The aim is to find the uniaxial strain along x at which the minimum direct gap of Al2CdS4 (I-4) equals 2.71 eV, within a tolerance of 0.01 eV. The calculations use PBEsol in the unnamed code. The set of settings at which calculations were possible is limited to 0, +0.75, +1.5, +2.25 and +3 %.

A first run is made at 0 %, giving 2.87 eV. A value that is too high at an extreme setting leaves only one direction open. Accordingly, +1.5 % was examined next, and it gave 2.80 eV.

The last two results, joined by a straight line, indicate a setting of about +3.43 %. The next run uses the closest available value, +3 %, and gives 2.72 eV. The calculation at +3 %, giving 2.72 eV, meets the target, and no further runs are required.